Target: an ionisation energy of 4.74 eV ± 0.05 eV, among 13 films with (11-20) faces. Each ionisation energy is calculated individually with PBE in VASP.

Earlier calculations give the following values of band gap for the candidates.

| candidate | crystal structure | film | band gap (eV) |
|---|---|---|---|
| Al2In3P5(11-20) | R3m | 4.1 Å | 2.03 |
| AlAs(11-20) | wurtzite | 16.2 Å | 1.52 |
| GeSn3C2(11-20) | P3m1 | 3.8 Å | 0.61 |
| MgZrO3(11-20) | R3c | 5.3 Å | 4.14 |
| TiSiC2(11-20) | P6_3mc | 8.0 Å | 0.91 |
| Al2Ga3Sb5(11-20) | – | 9 Å, Sb at the surface | 0.71 |
| Al2Ga2InSb5(11-20) | R3m | 6.7 Å | 0.16 |
| Al2In3SbAs4(11-20) | R3m | 6.5 Å | 0.44 |
| ZnCdTe2(11-20) | R3m | 9.0 Å | 1.52 |
| AlGa2In2P5(11-20) | R3m | 8.0 Å | 1.41 |
| In3SbP2(11-20) | P3m1 | 8.7 Å | 0.93 |
| AlAuO2(11-20) | P6_3/mmc | 5.9 Å | 1.16 |
| LaAgO2(11-20) | P6_3/mmc | 5.8 Å | 2.08 |

Earlier results for films with (11-20) faces show that those with a larger band gap mostly have a higher ionisation energy. This guides the choice of the next candidate.

The search begins with Al2In3P5(11-20), whose ionisation energy is 5.68 eV. The result is above the target. We move to a smaller band gap and try Al2In3SbAs4(11-20) (0.44 eV), which gives 5.00 eV. That is too high, so a crystal with a smaller band gap comes next: Al2Ga2InSb5(11-20), with a band gap of 0.16 eV. It gives 4.73 eV. It is the crystal that was looked for, found after three runs.